For ZnTe (P6_3mc), the pressure is varied until the lattice parameter a comes within 0.01 Å of 4.22 Å. All runs use bond-order in LAMMPS. Only 0, 2, 4 and 6 GPa can be used as settings.

The first run, at 0 GPa, gives 4.26 Å. The value so far is too high. It is known that pressure usually shortens the lattice parameters. The next setting is therefore 4 GPa. It gives 4.18 Å.

By a straight line through the last two results, the target lies at about 2.0 GPa. 2 GPa is the nearest setting that can be used. It gives 4.22 Å. That is within the allowed distance from 4.22 Å. The search is complete.